## Searching crystals of four elements for a wanted minimum direct gap

This entry follows a search through 10 crystals of four elements for a minimum direct gap of 0.488 eV, within 0.090 eV. Each candidate is calculated in turn with WC, using GPAW 26.7.0. The crystal structures were relaxed with r2SCAN before these calculations.

The table below gives the known mean atomic mass of each candidate.

\begin{tabular}{lrr}
\hline
candidate & structure & mean atomic mass (u) \\
\hline
Ga2InAs2P & I-4m2 & 72.51 \\
Sr2TaAlO6 & P4/mmm & 47.92 \\
Na3Y2ScO6 & C2/m & 32.31 \\
Ba2ScNbO6 & P4/mmm & 50.85 \\
SiGeSn2O8 & C2/m & 38.84 \\
Pb4Te2SeS & C2/m & 149.38 \\
CaZrNi2Sb2 & R3m & 82.03 \\
GeSnTeSe & R3m & 99.48 \\
HfSnPb2O6 & Pmm2 & 80.76 \\
AlGaInN3 & Cm & 42.26 \\
\hline
\end{tabular}

The choice is guided by earlier results for crystals of four elements, where the minimum direct gap is mostly smaller when the mean atomic mass is higher.

First up is HfSnPb2O6. Its minimum direct gap comes out at 2.680 eV. Since that is too high, we pick Pb4Te2SeS, whose mean atomic mass is higher at 149.38 u. Its result is 0.488 eV. Pb4Te2SeS comes out at 0.488 eV, close enough to 0.488 eV. In all, the search needed two runs.